## The density of states near the Fermi level of crystals of space group P-6m2: a targeted search

The question is which of 11 crystals of space group P-6m2 has a density of states near the Fermi level of 0.567 states/eV per atom, within 0.030 states/eV per atom. We calculate the density of states near the Fermi level for one candidate at a time, with r2SCAN+D3(BJ) in VASP.

Previous calculations provide the volume per atom of all candidates, and we summarise them in the table that follows.

| candidate | volume per atom (Å³) |
|---|---|
| ReWS4 | 18.0 |
| ZnGeN2 | 12.7 |
| YTaSe4 | 24.8 |
| NbAlTe2Se2 | 24.0 |
| TaTeS | 22.8 |
| NbTlTe2Se2 | 25.7 |
| ZnGa2GeO6 | 10.7 |
| TaMoSe2S2 | 19.9 |
| NbInTe2Se2 | 25.6 |
| NbWS4 | 18.6 |
| NbGaTe2Se2 | 24.0 |

Among crystals of space group P-6m2, a larger volume per atom mostly goes with a higher density of states near the Fermi level, as earlier results show. We use this to choose which candidate to calculate.

We begin with ZnGeN2. Result: 0.338 states/eV per atom. Since we are below the target, we move to a larger volume per atom. ReWS4, at 18.0 Å³, gives 0.580 states/eV per atom. This crystal is therefore the one we were looking for, and the search ends after two runs.